At which biaxial strain in the (001) plane does the density of SnSiO4 (C2) equal 3.122 g/cm³, within 0.010 g/cm³? The question is answered by PBE calculations in VASP. Results may be obtained at -3, -2, -1 and 0 %, but not at intermediate or other settings.

A first calculation at 0 % gives a value of 3.101 g/cm³. At this stage the result was too low. It is known that stretching a crystal usually lowers its density. Accordingly, the search moved to -1 %, where the calculated value was 3.153 g/cm³. The target value, 3.122 g/cm³, falls between the results for -1 % and 0 %, which are neighbouring settings. Neither result lies within the tolerance, and the search therefore found no suitable setting. The setting 0 % comes closest, with 3.101 g/cm³, and a linear estimate places the target near -0.4 %.